Among 10 crystals of space group I4/mmm, one with a density of states near the Fermi level of 0.25 states/eV per atom, within 0.01 states/eV per atom, was sought. Candidates were calculated one after another with vdW-DF2 in SIESTA. All structures were taken from prior relaxations with PBEsol.

Each candidate's mean atomic mass was available in advance and is tabulated here.

```
candidate  mean atomic mass (u)
TaAl3                      65.5
HfAuGe                    149.4
LaCo2B2                    55.7
YRu2Si2                    69.4
HfAgGe                    119.7
TiSn2N2O                   54.9
ZrCo2Si2                   53.1
HfCuGe                    104.9
Hf2TiN2O                   74.8
YNi2Si2                    52.5
```

For crystals of space group I4/mmm, earlier results indicated that the density of states near the Fermi level was mostly lower when the mean atomic mass was higher. Candidates were picked on that basis.

First, LaCo2B2 was calculated. Its density of states near the Fermi level came out as 0.43 states/eV per atom. Since the value exceeded the target, HfCuGe was chosen for its higher mean atomic mass of 104.9 u. Its result was 0.27 states/eV per atom. A straight line through the last two results put the target at a mean atomic mass of about 111.1 u. Of the remaining candidates, HfAgGe came nearest (119.7 u) and gave 0.25 states/eV per atom. This crystal met the target, so the search stopped here.